The target is a density of states near the Fermi level of 0.69 states/eV per atom, within 0.04 states/eV per atom. The candidates are 14 crystals that contain tantalum. Each is calculated in turn with LDA in GPAW. Each candidate's mean nearest-neighbour distance was calculated before. The values are listed here.

```
candidate   structure  mean nearest-neighbour distance (Å)
Ta6AlAg          Pm-3                                2.625
TaNbWP3          P3m1                                2.470
TaSnS4          P-6m2                                2.511
TiTaSi2          Cmmm                                2.542
TaNbRu6        P4/mmm                                2.702
TiTaMo2          Pmmm                                2.672
Hf2Ta3           C2/m                                2.810
ZrTa3Si4         Pmm2                                2.624
TaPd2            Immm                                2.743
HfTaC2          P-3m1                                2.269
Ta3Ag3Sn2        P4mm                                2.860
TaNbVN3          P3m1                                2.132
TaIr3      Cu3Au type                                2.727
Ti2TaAl3       P4/mmm                                2.765
```

We limit the rule to crystals that contain tantalum. For these, earlier results show that a larger mean nearest-neighbour distance mostly means a higher density of states near the Fermi level. The next candidate is chosen accordingly.

We start with ZrTa3Si4. The result is 0.44 states/eV per atom. The value is too low. We choose Ti2TaAl3, whose mean nearest-neighbour distance is larger, at 2.765 Å. It returns 0.70 states/eV per atom. This crystal fits. The search is complete after two runs.